The task is to identify which of 12 crystals of space group Pm-3m has a transverse speed of sound of 2.095 km/s, within 0.100 km/s. The transverse speed of sound is calculated for one candidate at a time with PBEsol in VASP.

Each candidate is listed below together with its known mean atomic mass.

```
candidate  mean atomic mass (u)
Mg8GePb3                   74.1
Sc4Bi3Sb                  116.1
LaSc3P4                    49.7
ZrTa3C4                    85.3
Sc3GaO                     44.1
YB6                        22.0
Sn4TeSe3                  104.9
LiAg3Cl4                   59.0
Mg4TeS3                    40.1
TiIn3N4                    56.0
K4I3Br                     77.1
CaCd3O4                    55.2
```

The selection relies on a trend seen in earlier results for crystals of space group Pm-3m: those with a higher mean atomic mass mostly have a lower transverse speed of sound.

The search begins with CaCd3O4. Its transverse speed of sound is calculated as 2.897 km/s. The result lies above the target, so Mg8GePb3 is taken next because of its higher mean atomic mass of 74.1 u. It gives 2.338 km/s. Drawing a straight line through the two most recent results gives a mean atomic mass of roughly 82.3 u. Among those left, ZrTa3C4 (85.3 u) is nearest and yields 4.250 km/s. The value for ZrTa3C4 departs from the target in the direction opposite to that expected. Factors other than the mean atomic mass are therefore involved. The search is continued. To lower the result, the next crystal has a higher mean atomic mass: Sc4Bi3Sb, at 116.1 u. Its calculation gives 2.108 km/s. This crystal meets the target of 2.095 km/s within the tolerance and is the one sought.